Calculations with MACE-MPA-0 in MACE are used to find the share of Ni replaced by Pt at which ScNi5 (P6/mmm) attains a maximum zone-centre vibration frequency of 273 cm⁻¹, to within 1 cm⁻¹. Runs can be carried out at 20, 60, 80 and 100 %, and at no other setting.

The search begins at 100 %, where the result is 246 cm⁻¹.
The value from the first run, made at the end of the available range, is too low. The search accordingly moves to the settings that remain on one side, beginning with 60 %, which gives 273 cm⁻¹.
The target of 273 cm⁻¹ is thereby met within the tolerance, and the search ends after two runs.